Finding the thickness of a film with (11-20) faces that gives MgZnSe2 (R3m) a wanted electron affinity

We want the electron affinity of MgZnSe2 (R3m) to come to 3.946 eV, within 0.020 eV, by changing the thickness of a film with (11-20) faces. Calculations with LDA in CP2K 2026.2 show when it does. The structures used here come from an earlier relaxation with PBEsol, a different method. The choice is limited to 6.1, 8.2, 10.2 and 12.2 Å, the only settings at which runs can be made.

The first run, at 6.1 Å, gives 3.726 eV. The first result, taken at an end of the range, was too low. That leaves settings on one side only, so we go on with 8.2 Å, which yields 3.893 eV. The step helped but was too short. Continuing to 10.2 Å gives 3.937 eV. This is within the tolerance, so the search stops here.